Using PBE in GPAW, I looked for the biaxial strain in the (010) plane at which the band gap of ZrTi3O8 (Cmmm) equals 2.02 eV to within 0.01 eV. I could only run the calculations at -2.4, -1.6, -0.8 and 0 %, so the answer has to come from those settings.

The first calculation, at 0 %, comes out at 1.95 eV. Because I had started at an extreme setting and fallen short, there was only one direction left to go. I moved to -0.8 % and obtained 1.98 eV. The linear estimate from the last two runs is about -1.87 %. The nearest setting I can use is -1.6 %, which gives 2.02 eV. That is close enough to the target of 2.02 eV, so the search ends after three runs.